# Finding a crystal with a chosen ionisation energy among films with (110) faces

Which of 13 films with (110) faces has an ionisation energy of 5.46 eV, within 0.07 eV? To find out, I calculated the ionisation energy with PBE in GPAW 26.7.0 for one candidate after another. The structures used here had already been relaxed with LDA. Each candidate's band gap is known from earlier calculations and is given in the following table.

| candidate | crystal structure | film | band gap (eV) |
|---|---|---|---|
| GaPO4(110) | C222_1 | 4.8 Å | 4.598 |
| CsCl(110) | CsCl type | 14.0 Å | 4.559 |
| CsTl2Cl3(110) | – | 8 Å, Tl at the surface | 2.339 |
| ZnSnP2(110) | I-42d | 7.9 Å | 0.672 |
| InP(110) | – | 12 Å, P at the surface | 1.195 |
| ScAlN2(110) | P4/mmm | 8.5 Å | 1.332 |
| In3SbP2(110) | – | 12 Å, Sb at the surface | 0.417 |
| Sn(110) | diamond | 11.8 Å, H-capped | 0.475 |
| In4Se3(110) | Pnnm | 9.3 Å | 0.206 |
| CsRb2Cl3(110) | – | 8 Å, Rb at the surface | 4.298 |
| MgO(110) | zinc blende | 6.4 Å | 2.989 |
| ZnSnSb2(110) | I-42d | 4.4 Å | 0.482 |
| In3AsP2(110) | – | 12 Å, As at the surface | 1.063 |

I chose candidates using a trend from earlier results for films with (110) faces. Within this group, a larger band gap is mostly accompanied by a higher ionisation energy.

I calculated ZnSnSb2(110) first. The result was 4.73 eV. The result was below the target, so the next run was InP(110), with its larger band gap of 1.195 eV. It gave 5.16 eV. A linear estimate from the last two results points to a band gap of about 1.692 eV. Among those left, ScAlN2(110) with 1.332 eV comes closest, and its result was 3.52 eV. With ScAlN2(110) the value moved away from the target, which the rule of thumb did not predict. The band gap is not the whole story, and I continued. To bring the value up, I turned to a crystal with a larger band gap. That was CsCl(110), at 4.559 eV, which gave 5.44 eV. Since this result is within the tolerance, I stopped here. This is the crystal the search was for.